At which biaxial strain in its plane does the mean nearest-neighbour distance of NbReWS6 (single layer) come to 2.4288 Å, within 0.0010 Å? Calculations with PBE in VASP answer this. Runs are available only at the following settings: 0, +1.2, +2.4 and +3.6 %.

The search starts at 0 %, which gives 2.4126 Å.

So far the result is too low. It is known that stretching a crystal usually moves its atoms apart, which points the search toward +1.2 %. That run gives 2.4203 Å.

A linear estimate from the last two runs points to about +2.5 %. The run is made at +2.4 %, the nearest available setting, and yields 2.4286 Å.

That falls within the tolerance, which completes the search in three runs.